Sought is the crystal among 16 crystals that contain sodium with a band gap of 5.7 eV, within 0.3 eV. The band gap is calculated one candidate at a time with HSE06@PBE in GPAW. Structures relaxed beforehand with PBE were used. The following table gives the mean atomic mass of each candidate, known in advance.

```
candidate     structure  mean atomic mass (u)
NaLiSiH6          F-43m                     7
Na3SbSe3          P2_13                    61
NaLiTa2O6          Cmmm                    49
Na3BrO            Pm-3m                    33
NaYF4              R-3m                    31
NaAg2SbS4         I-42m                    61
KNaGeF6           F-43m                    28
Na2BiSbSeS3        Imm2                    69
Na2LiC3N3O3          Cm                    15
Na2SO4             Fddd                    20
NaLuSe2            R-3m                    89
NaLiNb2O6           R32                    31
Na3Tl2Ag3Se4         Cm                    93
NaTaO3             Cmcm                    50
Na3TaNb2O9        P-3m1                    39
Na4AgCl5           Immm                    38
```

For crystals that contain sodium, earlier calculations indicate that the band gap is mostly smaller where the mean atomic mass is higher. Candidates are selected with this in mind.

1. The first candidate is Na3Tl2Ag3Se4, with a band gap of 1.7 eV.
2. Since the value is too low, NaTaO3 is calculated next for its lower mean atomic mass of 50 u. The result is 5.7 eV.

This crystal is therefore the one that was sought, and the search ends.